At what strain along [100] under uniaxial stress does Tl2ICl (Amm2) reach a mean nearest-neighbour distance of 3.077 Å, within 0.001 Å? Calculations with PBEsol in VASP 6.6.1 can answer that, as follows. The set of settings is fixed at -4.5, -3, -1.5 and 0 %, and runs outside that set are not possible.

The first calculation is at 0 % and yields 3.084 Å.

The value so far is too high. Since stretching a crystal usually moves its atoms apart, the next setting to try is -3 %, which gives 3.076 Å. That falls within the tolerance around the target, which ends the search.